This section determines the biaxial strain in the (001) plane that brings the minimum direct gap of GeC (zinc blende) to 4.286 eV within 0.030 eV. The calculations use G0W0@PBE in ABINIT. Before these calculations, we relax the crystal structures with PBEsol. The calculations cover only the settings -2, -1, 0, +1 and +2 %.

At 0 %, the starting point, the calculation yields 4.186 eV. The result lies below the target. Since a single run does not show the direction, we try -1 % next and obtain 4.281 eV. The result is close enough to the target of 4.286 eV, so no further run is needed.